Using GPAW 26.7.0 at the LDA level, we search for the biaxial strain in the (0001) plane at which the band gap of WMoSe3S (P3m1) equals 0.27 eV within 0.04 eV. The crystal structures were relaxed beforehand with PBE+D3(BJ). The available runs are restricted to settings of -3, -1.5, 0, +1.5 and +3 %.

A first calculation is made at 0 %, giving 0.39 eV. Because the value is too high and one run alone does not reveal which way to proceed, a second calculation at -1.5 % is carried out. It returns 0.41 eV. Since the previous step led away from the target, the next calculation is placed on the other side, at +3 %, yielding 0.20 eV. From a linear estimate through the last two points, the target is expected near +1.5 %. We therefore run at +1.5 %, the closest available setting, and obtain 0.38 eV. No available setting meets the target of 0.27 eV within the tolerance. The adjacent settings +1.5 % and +3 % bracket it, and the nearer result is that of +3 %, namely 0.20 eV. A straight line between the two results would reach the target near +2.4 %.